We want the lattice parameter c of H2C6S2I2O (P-1) at 9.4680 Å, within 0.0200 Å, and need the pressure that gets us there. Method: rVV10, program: VASP 6.6.1. The available settings are limited to 0, 1.5, 3 and 4.5 GPa, and the answer must be sought among these.

Starting point 0 GPa, result 9.7461 Å. 3 GPa is the next setting to try, since the current value is too high and pressure usually shortens the lattice parameters. It comes out at 9.4678 Å. This falls within the tolerance of the target, and the search ends after two runs.